**Finding the strain along [100] under uniaxial stress that gives Zn8Cd2TeSeS8 (Pm) its target minimum direct gap**

The question for Zn8Cd2TeSeS8 (Pm) is at which strain along [100] under uniaxial stress its minimum direct gap reaches 1.592 eV, within 0.008 eV. We answer it with HSE06@PBE calculations in GPAW 26.7.0. Before these calculations, the structures were relaxed with a different method, PBEsol. The choice is restricted to the settings we can actually run, which are -1.5, -0.75, 0, +0.75 and +1.5 %.

Our first run is at +0.75 %. It comes out at 1.517 eV.

This falls short of the target, but from one run the direction is unclear. A run at 0 % gives 1.555 eV.

A straight line through the last two runs reaches the target at about -0.73 %. The nearest available setting is -0.75 %, which gives 1.593 eV.

The search ends here, since this is within the tolerance. Total: three runs.